GaS (P6_3/mmc): the strain along [11-20] under uniaxial stress needed for a target band gap

The aim is the strain along [11-20] under uniaxial stress at which the band gap of GaS (P6_3/mmc) comes to 0.989 eV, within 0.010 eV. The runs use rVV10 in the unnamed code. No setting other than 0, +1, +2 and +3 % can be run.

The search starts at 0 %, which gives 1.073 eV. An extreme setting was tried first and returned a value above the target. The search continues on the one side left, with +2 %, which gives 0.892 eV. The linear estimate from the last two runs is about +0.9 %. The closest setting available is +1 %, which gives 0.984 eV. That result meets the target of 0.989 eV within the tolerance. The search stops after three runs.